There are 13 crystals that contain rubidium to choose from. We want one whose volume per atom is 25.47 Å³, to within 0.70 Å³. The volume per atom is calculated for each candidate in turn, with CP2K 2026.2 at the PBEsol level. Known values of mean atomic mass for the candidates:

```
candidate	mean atomic mass (u)
RbNa2BiI6 (Fm-3m)	110.2
RbHgBr3 (cubic perovskite)	105.2
Rb2O (antifluorite)	62.3
RbMgF3 (cubic perovskite)	33.4
RbCdBr3 (cubic perovskite)	87.5
RbClO3 (R3m)	33.8
Rb2SnPbCl6 (P4/m)	71.0
Rb2PdC2 (P-3m1)	60.3
Rb12IBr10Cl (C2/m)	82.8
RbYS2 (R-3m)	59.6
CsRbAg2F6 (I422)	54.8
RbLiS (P4/nmm)	41.5
RbReN2F2 (C2/c)	56.3
```

Among crystals that contain rubidium, a higher mean atomic mass mostly goes with a larger volume per atom. This comes from earlier results. It helps us pick the next candidate.

We start with CsRbAg2F6. The result is 16.95 Å³.

Since the value is too low, we look for a higher mean atomic mass. Rb2SnPbCl6 has 71.0 u. It gives 33.41 Å³.

A straight line through the last two results puts the target at a mean atomic mass of about 63.2 u. Of the remaining candidates, Rb2O comes nearest (62.3 u). It gives 25.40 Å³.

The result is close enough to the target. So this crystal is the one we wanted.